At which share of N replaced by C does the lattice parameter a of Nb2N (P-31m) reach 5.41 Å, within 0.01 Å? This section answers the question with optB88-vdW calculations in SIESTA. The set of allowed settings is limited to 0, 33.3, 66.7 and 100 %.

As a starting point, we take 33.3 %. The result is 5.36 Å. That is too low. To find out which way to move, a second run at 66.7 % is needed. It gives 5.41 Å. Since this is close enough to 5.41 Å, the search is complete.